Here we have 10 crystals that contain lanthanum. We want one whose band gap is 3.76 eV, give or take 0.10 eV. The runs use LDA in CP2K, one candidate at a time.

Each candidate's mean atomic mass is known in advance. It is listed below.

```
candidate         mean atomic mass (u)
RbLaS2 (R-3m)                       72
LaAl6 (Pm-3m)                       43
LaCuO2 (R-3m)                       59
LaH3O3 (P6_3/m)                     27
La2AlBiO6 (R-3)                     61
LaNi2Si (R-3m)                      71
LaAlO3 (P3m1)                       43
RbLaSi4 (C222_1)                    56
LaNi2Cu3 (Cmmm)                     74
LaTe3 (Cmcm)                       130
```

Earlier results hold a useful hint for crystals that contain lanthanum. Those with a higher mean atomic mass tend to have a smaller band gap. So the mean atomic mass guides the search.

The first candidate is RbLaSi4. Its band gap comes out as 0.00 eV. The value is below the target. Next comes LaH3O3, whose mean atomic mass is lower at 27 u. The result is 3.79 eV. We have found a match. LaH3O3 gives 3.79 eV.